This search covers 14 crystals of three elements. The target is a refractive index of 2.99, within 0.06, and each candidate gets its own PBEsol run in VASP. Geometries were taken from an earlier relaxation with PBE. Earlier calculations give the band gap of each candidate. They are listed below.

```
candidate                  band gap (eV)
RbMgF3 (cubic perovskite)            6.7
K2NaCl3 (P-3m1)                      4.8
Rb2ZrCl6 (Fm-3m)                     3.6
Al4AsP3 (Amm2)                       1.2
BaSr3F8 (Pm-3m)                      6.3
SrPbCl4 (R-3m)                       4.0
Na3TaSe4 (I-43m)                     1.6
Sr3CdF8 (Pm-3m)                      4.6
ScInN2 (R-3m)                        1.8
Rb2BrCl (P4/mmm)                     3.9
K2SiF6 (Fm-3m)                       7.1
SrCa2F6 (I4/mmm)                     6.7
ZrGeO4 (Pc)                          3.4
CsCdF3 (cubic perovskite)            3.1
```

Earlier results for crystals of three elements show that a larger band gap mostly goes with a lower refractive index. This guides the choice. The search begins with RbMgF3. The result is 1.48. This is too low, so we pick a crystal with a smaller band gap: Al4AsP3, at 1.2 eV. It gives 2.95. This is the crystal we wanted. We stop here.